**Tuning the lattice parameter a of Te (P3_121) by share of Te replaced by Se**

At what share of Te replaced by Se is the lattice parameter a of Te (P3_121) equal to 6.9732 Å, within 0.0200 Å? PBEsol calculations in VASP 6.6.1 give the answer. The search is limited to 0, 16.7, 50, 83.3 and 100 %, as runs at other settings are not possible.

The search starts at 83.3 %, with a result of 7.1086 Å. The value is above the target. With one run the direction is unknown, so a second run follows at 16.7 %. It gives 7.3900 Å. The direction was wrong, so the next run is at 100 %, on the other side. It gives 6.9755 Å. Close enough to the target. Search finished after three runs.